For Al2BAs3 (Imm2), we look for the thickness of a film with (010) faces giving a mean nearest-neighbour distance of 2.2791 Å, accepting results within 0.0010 Å. The calculations use optPBE-vdW in VASP. The permitted settings are fixed at 5.7, 11.4, 17.1 and 22.8 Å, and no other values can be requested.

A first calculation at 22.8 Å returns 2.2514 Å. With the first run at the limit of the range giving too low a value, the remaining settings all lie on one side of it. Of these, 11.4 Å is taken next. The result is 2.2560 Å. Still short of the target, although the direction was correct. A run further on, at 5.7 Å, returns 2.2788 Å. The result is close enough to 2.2791 Å, and the search stops here after three runs.